The aim is to find, among 9 crystals of three elements, one with a density of 1.148 g/cm³ ± 0.200 g/cm³. Candidates are calculated one by one with RPBE+D3 in VASP 6.6.1. We already have the mean atomic mass for every candidate, as follows.

| candidate | mean atomic mass (u) |
|---|---|
| BPO4 (I-4) | 17.63 |
| BaTiO3 (P4mm) | 46.64 |
| BiClO (P4/nmm) | 86.81 |
| LiAlH4 (P4/mmm) | 6.33 |
| Sr3SnO (Pm-3m) | 79.51 |
| CeRh3B2 (P6/mmm) | 78.41 |
| KFeF3 (cubic perovskite) | 30.39 |
| ZrBrN (Pmmn) | 61.71 |
| CsSnI3 (cubic perovskite) | 126.46 |

Earlier results for crystals of three elements show that those with a higher mean atomic mass mostly have a higher density. This guides the choice.

1. The first candidate is ZrBrN. Its density comes out at 4.647 g/cm³.
2. To bring the value down, a crystal with a lower mean atomic mass is chosen. This is LiAlH4 (6.33 u), which gives 1.028 g/cm³.

This meets the target. LiAlH4 gives 1.028 g/cm³. The search took two runs.